## Finding the share of Ni replaced by Pd that gives Ni3Pt2 (C2/m) a target mean nearest-neighbour distance

At which share of Ni replaced by Pd does the mean nearest-neighbour distance of Ni3Pt2 (C2/m) come to 2.77 Å, within 0.01 Å? Calculations with PET-OMat-S in UPET answer the question. The data set contains runs at 0, 33.3, 66.7 and 100 % only.

At 33.3 %, the first calculation yields 2.64 Å. Since the value is too low and one run gives no direction, the next run goes to 100 %. It returns 2.77 Å. This lies within the tolerance, so the search stops.